We have 9 films that contain iron to choose from. We want one with a net spin moment per atom of 1.65 μB, give or take 0.05 μB. Each candidate is calculated in turn with PBE in GPAW 26.7.0. The structures used here come from an earlier relaxation with PBEsol.

From earlier calculations, each candidate has a known density of states near the Fermi level. The table collects them.

```
candidate        crystal structure                     film  DOS within 0.2 eV of the Fermi level (states/eV per atom)
Fe3B10P2(010)                    –    8 Å, P at the surface                                                       0.36
Fe2Co3Si4(111)                   –   9 Å, Fe at the surface                                                       0.37
Fe3Ni2(001)                      –  13 Å, Ni at the surface                                                       0.92
AlFeCo2(110)               Heusler                    6.0 Å                                                       0.78
Fe3Ge(0001)               P6_3/mmc                    4.2 Å                                                       1.02
MnAl2FeSn2(001)              P-4m2                   12.0 Å                                                       0.60
MnGaFeBi(100)               Pmn2_1                    6.2 Å                                                       0.70
FePt(101)                   P4/mmm                    8.7 Å                                                       0.90
Fe2TeSe(100)                  Pmmn                    7.8 Å                                                       1.11
```

We can lean on earlier results for films that contain iron. In those, crystals with a higher density of states near the Fermi level mostly had a larger net spin moment per atom. The choice follows this trend. First up is Fe3B10P2(010), with a net spin moment per atom of 0.12 μB. We are below the target. So we look for a higher density of states near the Fermi level. Fe3Ni2(001), at 0.92 states/eV per atom, gives 1.82 μB. Using a straight line through the last two results, we aim for a density of states near the Fermi level near 0.86 states/eV per atom. The best match left is FePt(101), at 0.90 states/eV per atom. It gives 1.66 μB. So the search ends here, after three runs. This is the crystal we wanted.